What pressure puts the lattice parameter a of Ir (fcc) at 3.841 Å? Within 0.002 Å is good enough. We try settings one by one with MEAM in LAMMPS. The choices are 0, 4, 8 and 12 GPa. Those are the only settings we can run.

At 8 GPa, the result is 3.814 Å. That's our starting point.
Right now we are too low. Here is the physics: pressure usually shortens the lattice parameters. That points to 0 GPa. The result is 3.840 Å.
That is inside the tolerance. We end the search after two runs.